### Matching a target band gap within a set of crystals with the rock-salt structure

Among 11 crystals with the rock-salt structure, the goal is a band gap of 2.343 eV, within 0.200 eV. Candidates are calculated individually with mBJ using VASP. The atomic positions and cell shapes were taken from a prior PBEsol relaxation.

The table below lists the mean atomic mass of each candidate, which is known in advance.

| candidate | mean atomic mass (u) |
|---|---|
| NaH | 12.0 |
| AlN | 20.5 |
| LiH | 4.0 |
| CaO | 28.0 |
| KH | 20.1 |
| RbH | 43.2 |
| ZnO | 40.7 |
| LiI | 66.9 |
| SrTe | 107.6 |
| MgO | 20.2 |
| CsH | 67.0 |

Earlier results for crystals with the rock-salt structure suggest that a higher mean atomic mass usually goes with a smaller band gap, and we use that to guide the choice.

I started with ZnO, whose band gap comes out as 2.840 eV.

Since the result is too high, I moved to a crystal with a higher mean atomic mass, namely RbH (43.2 u), which gives 5.472 eV.

The result for RbH moved away from the target, against the rule of thumb, so the mean atomic mass is not the only thing that matters here. Since the result is too high, I moved to a crystal with a higher mean atomic mass, namely SrTe (107.6 u), which gives 2.307 eV.

That is within tolerance, so this crystal is the answer to the search.